Find the biaxial strain in the (0001) plane that brings the density of states near the Fermi level of TaVN2 (P3m1) to 0.357 states/eV per atom within 0.007 states/eV per atom. Calculations use LDA in SIESTA. The crystal structures had previously been relaxed with PBE. The available settings are -3, -2, -1 and 0 %. Runs cannot be performed anywhere else.

Starting at 0 %, the calculation gives 0.460 states/eV per atom. The first run, at the outermost setting, gave a value that is too high. With that, the search can only move in one direction. Next comes -1 %, with a result of 0.416 states/eV per atom.

A linear estimate from the last two runs puts the target near -2.3 %. We take the closest setting, -2 %, and obtain 0.376 states/eV per atom. The step was in the correct direction yet fell short, so we move further, to -3 %, and obtain 0.343 states/eV per atom. The target of 0.357 states/eV per atom falls between the results for -3 % and -2 %, which are adjacent settings, yet neither result is within the tolerance. We therefore report the closest, -3 %, at 0.343 states/eV per atom. Linear interpolation between the two places the target at roughly -2.6 %.